# Searching crystals of space group R3m for one with a wanted transverse speed of sound

I looked for a crystal with a transverse speed of sound of 2.145 km/s, within 0.070 km/s, among 10 crystals of space group R3m, working through them one at a time with PBE+D3(BJ) in CP2K 2026.2. Each candidate's volume per atom was already available from earlier calculations, and the table below lists them.

| candidate | volume per atom (Å³) |
|---|---|
| GaInSb2 | 32.4 |
| ZnHgS2 | 22.7 |
| Al5As3P2 | 21.8 |
| Ga2In2Bi3As | 33.1 |
| ZnGeN2 | 11.8 |
| AlInP2 | 22.9 |
| AlGaSbAs | 26.0 |
| AlGaIn2Sb4 | 32.3 |
| InBSbAs | 23.3 |
| Al4AsP3 | 20.9 |

In earlier results for crystals of space group R3m, the ones with a larger volume per atom mostly have a lower transverse speed of sound, so I picked candidates with that in mind.

For AlInP2, the first one I calculated, the result was 3.218 km/s. This was too high, which called for a larger volume per atom. I chose AlGaIn2Sb4 at 32.3 Å³, and the result was 2.121 km/s. That matches 2.145 km/s, so this crystal is the one the search was after.